Solving for the biaxial strain in the (001) plane at which Zr2CrB2 (P4/mbm) reaches a target maximum atomic spin moment

We seek the biaxial strain in the (001) plane at which Zr2CrB2 (P4/mbm) has a maximum atomic spin moment of 1.144 μB, within 0.009 μB. The calculations use PBE in the unnamed plane-wave code. Only the following settings can be computed: 0, +1, +2 and +3 %.

The search begins at 0 %. This gives 0.975 μB. An extreme setting was tried first. The value there is too low. Only one direction is left open. Setting +2 % is run next. It yields 1.093 μB. A linear estimate puts the target at about +2.9 %. The closest setting we can use is +3 %. This yields 1.149 μB. This is within the tolerance. The search ends.